**Matching a required maximum zone-centre phonon frequency without LO shift within a set of crystals of space group P3m1**

Among 11 crystals of space group P3m1, a crystal with a maximum zone-centre phonon frequency without LO shift of 530.67 cm⁻¹, within 20.00 cm⁻¹, was sought. Candidates were calculated one after another using LDA in VASP.

Earlier calculations had already given mean nearest-neighbour distance for every candidate. These values are listed below.

| candidate | mean nearest-neighbour distance (Å) |
|---|---|
| ScInO3 | 2.0984 |
| AlGa2P3 | 2.3405 |
| GaAl3N4 | 1.8904 |
| Al3As2P | 2.4017 |
| AlGa2As3 | 2.4324 |
| LaYO3 | 2.2915 |
| Al3Sb3As5P | 2.5116 |
| Si3Ge | 2.3553 |
| AlGa2N3 | 1.9067 |
| SnSeS | 2.6193 |
| B3SbAsP | 2.0242 |

For crystals of space group P3m1, earlier results indicated that maximum zone-centre phonon frequency without LO shift mostly fell as mean nearest-neighbour distance rose, with a larger mean nearest-neighbour distance giving a lower maximum zone-centre phonon frequency without LO shift. Candidates were chosen accordingly. Starting with AlGa2P3, the result was 445.74 cm⁻¹. The result was below the target, so the next candidate had a smaller mean nearest-neighbour distance. This was ScInO3 (2.0984 Å), which gave 575.00 cm⁻¹. Since the last result exceeded the target, LaYO3 was tried next, as its mean nearest-neighbour distance of 2.2915 Å was larger. It gave 504.02 cm⁻¹. Outcome of the search: no match. Following the results and the rule used to choose candidates, the mean nearest-neighbour distance of the wanted crystal was expected to lie between 2.0984 Å and 2.2915 Å. No untried candidate was in that window. The closest value, 504.02 cm⁻¹, came from LaYO3.